We search 11 crystals of space group I4_1/amd for a maximum zone-centre phonon frequency without LO shift of 914 cm⁻¹, allowing 20 cm⁻¹. One candidate at a time is calculated with PET-OMAD-S in UPET 0.3.1.

From earlier calculations, the candidates have the following mean nearest-neighbour distances:

| candidate | mean nearest-neighbour distance (Å) |
|---|---|
| Bi | 3.225 |
| TiAl | 2.713 |
| ScInN2 | 2.227 |
| TaGaO4 | 1.844 |
| TiNbC2 | 2.167 |
| ZrO2 | 2.062 |
| YVO4 | 1.804 |
| BaLi4N2 | 2.093 |
| VInO4 | 1.780 |
| CaCrSe4 | 2.322 |
| Si | 2.478 |

Among crystals of space group I4_1/amd, a larger mean nearest-neighbour distance mostly goes with a lower maximum zone-centre phonon frequency without LO shift, as earlier results show. The search uses this to pick candidates.

The first candidate is BaLi4N2, with a maximum zone-centre phonon frequency without LO shift of 677 cm⁻¹. The value falls short of the target. A crystal with a smaller mean nearest-neighbour distance is next, YVO4 with 1.804 Å, and it gives 889 cm⁻¹. This is too low, so the next candidate has a smaller mean nearest-neighbour distance: VInO4, at 1.780 Å. It gives 901 cm⁻¹. This crystal is the one sought, and the search ends.